The search covers 13 crystals that contain strontium, with the aim of finding a formation energy of -0.56 eV/atom (tolerance 0.09 eV/atom). Candidates were calculated one after another with LDA in SIESTA 5.4.2. Values of the mean nearest-neighbour distance from earlier calculations are collected below for all candidates.

```
candidate	mean nearest-neighbour distance (Å)
SrGe2PbO6 (Fm-3m)	2.061
SrCd2SbP (P3m1)	2.767
Sr4SO3 (Pm-3m)	2.674
Sr2ZrRuO6 (P4/mbm)	2.100
SrBiNO2 (I4/mcm)	2.240
SrZrO2 (R3m)	2.122
SrZrC2I2 (Cm)	2.262
Sr2CrO4 (I4/mmm)	2.053
Sr2HfPbO6 (C2/m)	2.139
Sr2TiRuO6 (P4/mmm)	2.080
Sr2LiReO6 (I4/m)	2.018
Sr2HfRuO6 (P4/mbm)	2.094
SrZrAl2O6 (I-42m)	1.962
```

Among crystals that contain strontium, a larger mean nearest-neighbour distance has mostly gone with a higher formation energy in earlier results, and the selection was made accordingly.

The first candidate is Sr2LiReO6, with a formation energy of -2.94 eV/atom. The result is too low. The next candidate, Sr4SO3, has a larger mean nearest-neighbour distance (2.674 Å) and gives -2.83 eV/atom. Since the value falls short of the target, SrCd2SbP was taken next because of its larger mean nearest-neighbour distance of 2.767 Å. The result is -0.54 eV/atom. This crystal meets the criterion, and the search stops here.